Films that contain selenium: screening by ionisation energy

Which of 15 films that contain selenium has an ionisation energy of 5.311 eV, within 0.060 eV? The ionisation energy is calculated with PBEsol in GPAW, one candidate at a time.

Earlier calculations provide the mean nearest-neighbour distance for all candidates, as shown here.

```
candidate          crystal structure    film  mean nearest-neighbour distance (Å)
Ge3Sn2Te3Se2(010)                 Cm   4.2 Å                                 2.71
PbSe(001)                  rock salt  18.5 Å                                 2.90
CuAgSnSe3(010)                    Cm   8.3 Å                                 2.45
Tl3AsSe3(11-20)                  R3m  14.6 Å                                 2.68
ZnCdSe2(11-20)                   R3m   4.1 Å                                 2.42
CdSe(10-10)                 wurtzite  14.9 Å                                 2.59
ZnCd3Se3S(010)                    Cm   4.2 Å                                 2.41
Cd3Te2Se(010)                   Imm2  13.5 Å                                 2.67
SnSeS(110)                      Imma   5.3 Å                                 2.52
Ga2SeS2(010)                      Cc  13.1 Å                                 2.31
MgSe(001)                  rock salt  10.9 Å                                 2.67
GaCuSeS(010)                      Cc  15.4 Å                                 2.29
ZnSe(110)                zinc blende  13.9 Å                                 2.41
ZnCd2SeS2(010)                  Imm2  12.1 Å                                 2.39
PdTeSe(11-20)                   P3m1   3.9 Å                                 2.52
```

Earlier results for films that contain selenium show that those with a larger mean nearest-neighbour distance mostly have a lower ionisation energy. This trend guides the choice of candidates, and it applies only to films that contain selenium.

The search begins with ZnCdSe2(11-20), whose ionisation energy comes out at 5.780 eV.

The result exceeds the target. Next is CdSe(10-10), whose mean nearest-neighbour distance is larger at 2.59 Å, and it gives 5.684 eV.

The next candidate, Ge3Sn2Te3Se2(010), has a larger mean nearest-neighbour distance of 2.71 Å and gives 4.426 eV.

The result falls short of the target. Next is Cd3Te2Se(010), whose mean nearest-neighbour distance is smaller at 2.67 Å, and it gives 5.331 eV.

This crystal is the one sought, and the search ends after four runs.